This record asks which of 9 crystals that contain carbon has a density of 2.6 g/cm³, to within 0.3 g/cm³. The density is calculated for one candidate at a time with PBE in VASP.

The table below gives the known mean atomic mass for every candidate.

| candidate | structure | mean atomic mass (u) |
|---|---|---|
| Er3RuC | P6_3/mmc | 122.97 |
| NbC2 | P-1 | 38.98 |
| K2Li2C | P6/mmm | 20.82 |
| Zr4TiC5 | P-1 | 47.28 |
| RhC3 | I4/mmm | 34.74 |
| MnSi4C | F-43m | 29.88 |
| Ta2C3 | R-3m | 79.59 |
| W2C | CdI2 type | 126.56 |
| Zr4Al2C | I4/mmm | 61.55 |

Among crystals that contain carbon, a higher mean atomic mass has mostly gone with a higher density in earlier results. The search used this as a guide.

Zr4TiC5 is calculated first and gives 6.3 g/cm³. The value is above the target, so K2Li2C is chosen for its lower mean atomic mass of 20.82 u. Its result is 1.0 g/cm³. Draw a straight line through the last two results. It reaches the target near a mean atomic mass of 28.81 u. The closest remaining candidate is MnSi4C (29.88 u), and it gives 3.6 g/cm³. The search was closed at this point. Its rule, together with the values found so far, narrows the mean atomic mass of the crystal sought to between 20.82 u and 29.88 u. None of the candidates still untried lies within that range, and the closest result remains MnSi4C's, at 3.6 g/cm³.